Adjusting biaxial strain in the (100) plane in SiO2 (P4_12_12) until the band gap matches the target

I want to find the biaxial strain in the (100) plane at which the band gap of SiO2 (P4_12_12) reaches 7.44 eV, within 0.01 eV, using HSE06@PBE calculations in GPAW. Geometries: relaxed earlier with PBEsol, then kept fixed for these calculations. My runs have to be done at one of -1, 0, +1 and +2 %.

First setting tried: 0 %. Result: 7.41 eV.

That falls short of the target. I needed a second point to see the direction and took -1 %: 7.44 eV. Close enough to 7.44 eV. Search done.